Pressure as a means of setting the density of K2TaCl6 (Fm-3m)

For K2TaCl6 (Fm-3m), we seek the pressure that yields a density of 3.66 g/cm³ to within 0.02 g/cm³, by means of PET-OMAD-S calculations in UPET 0.3.1. The settings considered here are limited to 0, 0.5, 1 and 2 GPa.

An initial run at 0 GPa yields 3.34 g/cm³. The result to date is too low. It is established that pressure raises the density, so the search continues with 0.5 GPa, for which a value of 3.44 g/cm³ is obtained. A straight line through the last two runs reaches the target at approximately 1.60 GPa. The nearest available setting, 2 GPa, gives 3.66 g/cm³. As this matches 3.66 g/cm³ within the tolerance, the procedure is complete after three runs.